At what biaxial strain in the (111) plane does the volume per atom of Ge3N4 (I-43d) reach 11.417 Å³, within 0.030 Å³? Calculations with PBEsol in GPAW answer this. The choice of setting is limited to -1.5, -0.75, 0, +0.75 and +1.5 %.

The first run, at -0.75 %, gives 11.285 Å³. The result is too low, and stretching a crystal usually gives it more volume. So +0.75 % is the next setting. It yields 11.549 Å³. A straight line through the last two results points to 0.00 %. The nearest setting we can use is 0 %. It gives 11.416 Å³. This meets the target, 11.417 Å³, within the tolerance. The search took three runs.